Finding the pressure that gives LuTiSeO6 (P312) a chosen volume per atom

At which pressure does the volume per atom of LuTiSeO6 (P312) come to 11.358 Å³, within 0.040 Å³? The following runs with SevenNet-l3i5 in SevenNet settle this. The workflow can run calculations only at 0, 4, 8 and 12 GPa.

The first run, at 0 GPa, gives 11.935 Å³.

The current value is too high. Since pressure lowers the volume per atom, the next setting has to lie on the side that corrects this, which is 4 GPa. It gives 11.635 Å³.

Drawing a straight line through the last two results, we expect the target near 7.7 GPa. We run the closest available setting, 8 GPa, and get 11.370 Å³.

This meets the target within the tolerance, and the search is complete after three runs.